Screening films with (010) faces for ionisation energy

This section identifies which of 13 films with (010) faces has an ionisation energy of 4.451 eV, within 0.090 eV. The ionisation energy is calculated for one candidate at a time with PBEsol in Quantum ESPRESSO 7.5.

Earlier calculations give the band gap of each candidate, as listed in the following table.

```
candidate,crystal structure,film,band gap (eV)
YTlBr4(010),Cmmm,10.5 Å,3.07
ZnCd3Se2S2(010),Cm,8.3 Å,1.80
Ga2In3As2P3(010),Imm2,8.2 Å,0.84
Si3Ge(010),Imm2,"12.8 Å, H-capped",0.51
AlGaInN3(010),Cm,6.5 Å,1.25
Hg4TeSeS2(010),Cm,4.3 Å,1.21
PbCl2(010),Pnma,6.7 Å,2.70
AlBN2(010),Cm,4.1 Å,1.27
Mg4ZnO5(010),Immm,4.2 Å,2.69
Pb2TeSe(010),Pmc2_1,7.5 Å,0.96
ZrTiS4(010),P2_1/m,7.3 Å,0.93
Ba2LaTaO6(010),C2/m,9.1 Å,2.15
Al2GaIn2As5(010),Cm,4.1 Å,1.63
```

For films with (010) faces, previous results show a higher ionisation energy in most cases where the band gap is larger. This relation directs the search.

1. Calculated first, PbCl2(010) has an ionisation energy of 7.236 eV.
2. A result above the target calls for a crystal with a smaller band gap. The next candidate, Ga2In3As2P3(010) (0.84 eV), gives 4.924 eV.
3. The value lies above the target. The search therefore moves to Si3Ge(010), with a smaller band gap of 0.51 eV, and obtains 4.409 eV.

With its result inside the tolerance, this crystal is the one sought, and no further candidates are examined.